**Search over pressure for a target lattice parameter b in ZnCdW2O8 (P2)**

The aim is to find the pressure that brings the lattice parameter b of ZnCdW2O8 (P2) to 5.8424 Å, within 0.0100 Å. We answer this with PBEsol in VASP 6.6.1. The available settings are limited to 0, 5, 10 and 20 GPa.

The search begins at 5 GPa, which gives 5.7557 Å. We know that pressure usually shortens the lattice parameters. As the present value is too low, the search continues with 0 GPa and obtains 5.8427 Å. This satisfies the tolerance, and the search concludes. Between the runs, exactly 5.8424 Å corresponds to roughly 0.02 GPa.